**Finding the biaxial strain in the (0001) plane that gives Na3Sb (P6_3/mmc) a chosen volume per atom**

This search looks for the biaxial strain in the (0001) plane that gives Na3Sb (P6_3/mmc) a volume per atom of 29.4 Å³, to within 0.1 Å³. Each run is a PBE calculation in SIESTA. The possible settings are -0.8, 0, +0.8 and +1.6 %. Values between them were not calculated.

The first run, at 0 %, gives 29.9 Å³. The result so far was too high. Since stretching a crystal usually gives it more volume, the next run used -0.8 %. It gave 29.4 Å³. This is close enough to the target. The search took two runs in all.